Calculations with r2SCAN in VASP are used to determine the biaxial strain in the (100) plane at which the mean nearest-neighbour distance of TaNbO4 (P2_1/c) comes to 2.0351 Å, within a tolerance of 0.0020 Å. The calculations, however, can only be carried out at 0, +1.2, +2.4 and +3.6 %, and at no other settings.

The search opens with a run at +3.6 %, and the result is 2.0515 Å.

The result up to this point is too high. It is known that stretching a crystal usually moves its atoms apart, so the setting has to be shifted accordingly, and with +2.4 % the calculation gives 2.0344 Å. That is within the tolerance around the target of 2.0351 Å, which brings the search to an end.